Our task is to find the volume per atom that brings the pressure of N (fcc) to 20 GPa, within 1 GPa. Each trial is a calculation with r2SCAN, run in VASP. Runs can only be made at 6.903, 7.203, 7.503 and 7.804 Å³.

Our first run is at 7.503 Å³. It yields 1 GPa.

Here the result is too low. Since a smaller volume means a higher pressure, we can tell where to look rather than guess. The next run uses 6.903 Å³, and it yields 20 GPa.

That value is near enough to the target, so we stop after two runs.